Crystals that contain germanium: a search by mean nearest-neighbour distance

I look among 10 crystals that contain germanium for one with a mean nearest-neighbour distance of 1.96 Å, within 0.03 Å. Each candidate is calculated separately with PBE in GPAW 26.7.0. For each candidate I already have the mean atomic mass, shown in the table below.

<table>
<tr><th>candidate</th><th>mean atomic mass (u)</th></tr>
<tr><td>Sc2GeTe2Se2 (I-4m2)</td><td>82</td></tr>
<tr><td>ZrSi4GeN8 (I-4)</td><td>28</td></tr>
<tr><td>Si3Ge2Sn3 (P1)</td><td>73</td></tr>
<tr><td>TaWSiGe (Pmm2)</td><td>116</td></tr>
<tr><td>ZnGeAs2 (Pna2_1)</td><td>72</td></tr>
<tr><td>SiGe3C4 (P-43m)</td><td>37</td></tr>
<tr><td>Cr3Ge (Pm-3n)</td><td>57</td></tr>
<tr><td>GeSnSe4 (Cmmm)</td><td>85</td></tr>
<tr><td>Ge13Sn (Cm)</td><td>76</td></tr>
<tr><td>HfGeO4 (P-4m2)</td><td>53</td></tr>
</table>

I choose the candidates using a trend from earlier results: among crystals that contain germanium, the mean nearest-neighbour distance is mostly larger where the mean atomic mass is higher.

1. The first candidate is Sc2GeTe2Se2, and its mean nearest-neighbour distance comes out as 2.78 Å.
2. This is too high, so I take a crystal with a lower mean atomic mass next: ZrSi4GeN8, whose mean atomic mass is 28 u. It gives 1.78 Å.
3. I draw a straight line through the last two points and read off a mean atomic mass of about 38 u. Among those left, SiGe3C4 (37 u) is nearest, and I get 1.94 Å.

This is the crystal I was looking for, so the search ends after three runs.